Among 11 crystals that contain molybdenum, I looked for one with a volume per atom of 9.59 Å³ within 0.30 Å³, calculating the volume per atom with PBE in VASP for one candidate at a time.

For all candidates the mean atomic mass is available beforehand. I list it in the following table.

```
candidate   structure  mean atomic mass (u)
FeMoAs8         P-31c                    75
MoAs        NiAs type                    85
NiMo2          I4/mmm                    84
TiCr2Mo3N6      P-31m                    44
W5Mo             Cmmm                   169
ZrHfMo4         F-43m                   109
NbMoSi          P-62m                    72
MoSi        CsCl type                    62
TiAl2Mo        P4/mmm                    49
Au6Pt6W3Mo       I4mm                   187
HfMo3N4          P2/m                    65
```

For crystals that contain molybdenum, previous results indicate that the volume per atom is mostly larger when the mean atomic mass is higher. This guided my selection.

The search opened with TiAl2Mo, which yielded 15.74 Å³. This is too high, so I turned to a crystal with a lower mean atomic mass: TiCr2Mo3N6, whose mean atomic mass is 44 u. It gave 9.44 Å³. This crystal is therefore the one I was looking for.